### Finding the share of Si replaced by C that gives Si (diamond) a target maximum zone-centre vibration frequency

The task is to find the share of Si replaced by C at which Si (diamond) has a maximum zone-centre vibration frequency of 1251.49 cm⁻¹, within 10.00 cm⁻¹. Calculations with PET-OMAD-S in UPET 0.3.1 provide the answer. Only the settings 0, 62.5, 87.5 and 100 % are available for runs.

At 87.5 %, the first calculation yields 1223.23 cm⁻¹. This lies too low. To learn which way the value moves, a second run at 62.5 % follows, giving 910.78 cm⁻¹. The direction was wrong. A run at 100 %, on the opposite side, gives 1272.40 cm⁻¹. None of the available settings works. The results for 87.5 % and 100 % enclose the target of 1251.49 cm⁻¹, and both lie outside the tolerance. Of the two, 100 % comes closest with 1272.40 cm⁻¹. A linear estimate places the target at about 95 %.